Among 9 crystals that contain sulfur, we look for a band gap of 4.52 eV within 0.09 eV, computing each candidate with revPBE in GPAW 26.7.0. We take the crystal structures as relaxed with PBEsol and do not relax them again. For each candidate we already know the mean atomic mass, given below:

| candidate | mean atomic mass (u) |
|---|---|
| Fe2SbAsS2 (P-1) | 62 |
| ScAlGaInS6 (Cm) | 45 |
| Cd6TeSe4S (Cm) | 96 |
| MgCd3Se2S2 (Amm2) | 73 |
| CrAgS2 (R3m) | 56 |
| Zn3Te2S (C222) | 81 |
| Ge2SeSO6 (Pm) | 35 |
| Li2S (antifluorite) | 15 |
| WS3 (P6/mmm) | 70 |

Among crystals that contain sulfur, a higher mean atomic mass has mostly gone together with a smaller band gap in earlier results, and the search makes use of this.

We start with Ge2SeSO6. The calculation gives 2.72 eV.

The result lies below the target. We move to a lower mean atomic mass and choose Li2S (15 u), which yields 4.50 eV.

With its value inside the tolerance around the target of 4.52 eV, this crystal completes the search after two runs.